Here I try to find, out of 11 point defects in crystals that contain hafnium, one whose maximum gap near the Fermi level is 5.89 eV within 0.20 eV. Each candidate is calculated separately with r2SCAN in VASP 6.6.1. I list below the distance to the site's neighbours of each candidate, as known from earlier calculations.

```
candidate,crystal structure,defect,mean distance to neighbours (Å)
ZrHf3O8,Amm2,"Nb-doped, cell of 24 atoms",2.006
HfTiO4,Pmma,"Nb-doped, cell of 24 atoms",2.000
Zr3HfO8,P-42m,8.33% Y,2.234
Ba2HfPbO6,Fm-3m,"Ta-doped, cell of 40 atoms",2.028
HfSi2SnO8,I-4m2,25% In,1.991
HfTiS4,Pc,"Cl-doped, cell of 24 atoms",2.591
ZrHfO4,I4_1/a,"Y-doped, cell of 24 atoms",2.273
HfS2,–,"Se-doped, sheet, cell of 36 atoms",2.672
HfSiO4,I4_1/amd,25% Al,1.734
Hf3N4,I-43d,"Sb-doped, cell of 28 atoms",2.386
ZrHfGe2O8,P422,"Y-doped, cell of 48 atoms",2.323
```

I chose candidates with this in mind: among point defects in crystals that contain hafnium, earlier results show that the maximum gap near the Fermi level is mostly smaller where the distance to the site's neighbours is larger.

My first calculation is for Zr3HfO8 with 8.33% Y and gives 4.66 eV.

That is too low, so I take a crystal with a smaller distance to the site's neighbours next: Ta-doped Ba2HfPbO6, with 2.028 Å. It gives 2.47 eV.

The result for Ta-doped Ba2HfPbO6 moved away from the target, against the rule of thumb, so the distance to the site's neighbours is not all that counts. I continue the search. Since the value is below the target, I choose HfSiO4 with 25% Al, whose distance to the site's neighbours is smaller at 1.734 Å. Its result is 5.76 eV.

So this crystal is the one I was looking for, found after three runs.